A target mean nearest-neighbour distance among crystals that contain sulfur

This search runs through 12 crystals that contain sulfur one by one. It stops at a mean nearest-neighbour distance of 2.2199 Å, within 0.0200 Å. All calculations use r2SCAN in VASP 6.6.1.

Each candidate's mean atomic mass is listed below. No calculation is needed for it.

| candidate | structure | mean atomic mass (u) |
|---|---|---|
| Pb6TeSe3S2 | Cm | 139 |
| Cd2SeS | C2 | 84 |
| HfTiS4 | P-4m2 | 59 |
| MgZn7Se2S6 | P3m1 | 52 |
| NbInCS | R3m | 63 |
| SnPb5S6 | C2/m | 112 |
| HfSn3S8 | I-42m | 66 |
| LiSbS3 | R3c | 45 |
| BiSbS3 | R3m | 85 |
| Mg2TeS | Cm | 52 |
| Pt5S4 | P2_1/c | 123 |
| ZnCu2SiS4 | I-4 | 44 |

For crystals that contain sulfur, mean atomic mass and mean nearest-neighbour distance tend to rise together. Earlier results show a higher mean atomic mass mostly paired with a larger mean nearest-neighbour distance. This steers the choice.

The opening candidate, Cd2SeS, yields 2.5780 Å.

The value lies above the target. A candidate with a lower mean atomic mass is needed. ZnCu2SiS4, at 44 u, gives 2.2081 Å.

This is the crystal sought. The search ends.